Which of 11 crystals of four elements has a transverse speed of sound of 1.7 km/s, within 0.1 km/s? To find out, we run PET-OMat-S calculations in UPET, one candidate per run.

The table gives the mean atomic mass for all the candidates, known beforehand.

\begin{tabular}{lrr}
\hline
candidate & structure & mean atomic mass (u) \\
\hline
MgCu2SiS4 & Pmn2\_1 & 38.5 \\
Hf2VCN2 & Imm2 & 74.7 \\
Co5IrWMo & Amm2 & 95.8 \\
BaFeHgAs2 & I-4m2 & 108.7 \\
AlInBiAs & Pmm2 & 106.4 \\
CrCuAsBr & R3m & 67.6 \\
Co2Ni2PdSi10 & Imm2 & 41.5 \\
ZnCdHgSe3 & P3m1 & 102.5 \\
TiNbSiGe & Cm & 60.4 \\
ZrHfSiC & P4/mmm & 77.5 \\
CoNiCuIr & Pmm2 & 93.3 \\
\hline
\end{tabular}

Earlier results for crystals of four elements show that those with a higher mean atomic mass mostly have a lower transverse speed of sound, so we use that to choose. We start with MgCu2SiS4, whose transverse speed of sound comes out as 3.0 km/s. The value is too high. A crystal with a higher mean atomic mass is taken next, ZrHfSiC (77.5 u), and gives 2.9 km/s. That is too high, so a crystal with a higher mean atomic mass comes next: BaFeHgAs2, with a mean atomic mass of 108.7 u. It gives 1.5 km/s. Taking a straight line through the last two results, the target lands at a mean atomic mass near 104.2 u, so we try ZnCdHgSe3, at 102.5 u, and get 1.7 km/s. This is the crystal that meets 1.7 km/s, and we stop.